The task is to pick out, from 11 crystals that contain antimony, one that has an effective electron mass of 0.140 mₑ within 0.020 mₑ. We calculate the effective electron mass for a single candidate at a time with MS2, run in VASP 6.6.1. The geometry of each crystal was taken from a previous relaxation, which used r2SCAN as its method. The band gap of each candidate is already known from earlier calculations, and the table below lists it.

```
candidate,structure,band gap (eV)
BiSbO3,R-3,2.196
Al3Ga3Sb4As2,Cm,0.716
RbSn2Sb3O12,R-3,2.164
TlSbO3,R-3,1.178
Ca2ScSbO6,P4/mmm,1.937
K2Sb4S7,C2/c,1.725
ScSbO3,R-3,2.778
InSbO4,P3_121,2.077
Ag2SbPS6,Cm,1.061
AgSbS3,C2/m,1.065
AlGa2SbAs2,Cm,0.958
```

Earlier results for crystals that contain antimony show that those with a larger band gap mostly have a larger effective electron mass as well, and we can use this to guide our choice.

1. A first calculation for TlSbO3 gives 0.709 mₑ.
2. This is too high, so we next try a crystal with a smaller band gap: Al3Ga3Sb4As2, whose band gap is 0.716 eV. It gives 0.146 mₑ.

So this is the crystal we were looking for, with a result close enough to 0.140 mₑ. The search took two runs.